We search 10 crystals that contain bromine for a density of 2.804 g/cm³, allowing 0.070 g/cm³ either way. One candidate at a time, the density is calculated with PET-MAD-S 1.6 in UPET. The table below lists the mean atomic mass of each candidate, which is already known.

\begin{tabular}{lrr}
\hline
candidate & structure & mean atomic mass (u) \\
\hline
Cs3IBr2 & P-6m2 & 114.2 \\
Na2Li2AgBr2Cl3 & Imm2 & 43.4 \\
CsPbI2Br & Pmmm & 134.8 \\
LiScBr2N2 & P2\_1/c & 40.0 \\
KNa2SbBr6 & P4/m & 68.6 \\
Cs2GaTlBr3F3 & R3m & 83.7 \\
CsRbPb2Br6 & P4/mmm & 111.2 \\
Ge4P2IBr & Cm & 69.9 \\
Cs2CaZnBr6 & Fm-3m & 85.1 \\
CsRbBr2 & R-3m & 94.5 \\
\hline
\end{tabular}

Earlier results for crystals that contain bromine show that those with a higher mean atomic mass mostly have a higher density as well. We use this to guide the choice among the candidates. We begin with CsPbI2Br, which gives 4.905 g/cm³. We are too high, which points to a crystal with a lower mean atomic mass. With 43.4 u, Na2Li2AgBr2Cl3 fits, and it gives 3.340 g/cm³. The value lies above the target, so we turn to LiScBr2N2, whose mean atomic mass of 40.0 u is lower. It comes out at 2.812 g/cm³. So this crystal is the one we were searching for, and we can stop here.